## Crystals that contain phosphorus: locating a crystal with a prescribed band gap

Among 8 crystals that contain phosphorus, the aim was to find one with a band gap of 13.04 eV within 0.05 eV. The band gap was calculated for one candidate at a time with GLLB-SC in GPAW 26.7.0. Prior to these calculations, the structures were relaxed with PBEsol.

For all candidates, the mean atomic mass had been determined previously. The values are listed below.

```
candidate  structure  mean atomic mass (u)
Ru3OsP8         C2/m                    62
AlGaAsP           Pc                    51
GaInP2         P-4m2                    62
Al2SbP           R3m                    52
Ga3AsP2         P3m1                    58
Ga2InP3         Imm2                    58
GaIn3P4        P-43m                    67
NaPF6          Fm-3m                    21
```

Earlier results for crystals that contain phosphorus showed that those with a higher mean atomic mass mostly had a smaller band gap. This guided the choice of candidates.

The initial candidate, Ga3AsP2, gave a band gap of 2.08 eV.

As the last result was too low, the search moved to a lower mean atomic mass and took NaPF6 (21 u), giving 13.02 eV.

This value agreed with the target of 13.04 eV within the tolerance, and the crystal was taken as the one sought.